Adjusting the biaxial strain in the (001) plane to obtain the required density in ZnNi4O5 (Immm)

Using VASP with PBE, a series of runs is made to locate the biaxial strain in the (001) plane at which the density of ZnNi4O5 (Immm) matches 6.51 g/cm³ to within 0.01 g/cm³. The available runs are restricted to 0, +1, +2 and +3 %.

The first run, at +1 %, gives 6.53 g/cm³.
It is known that stretching a crystal usually lowers its density. With the present value too high, the search therefore moves to +3 %, which returns 6.40 g/cm³.
The runs at +1 % and +3 % now bracket the target. A run at the intermediate setting +2 % gives 6.47 g/cm³.
No setting meets the tolerance. The target of 6.51 g/cm³ lies between the results for the neighbouring settings +1 % and +2 %, but neither is close enough. The nearer is +1 %, at 6.53 g/cm³. A straight line between the two results reaches the target at about +1.3 %.

The following table sets out all of the runs above, in the order in which they were performed.

```
strain (%)  density (g/cm³)
1                      6.53
3                      6.40
2                      6.47
```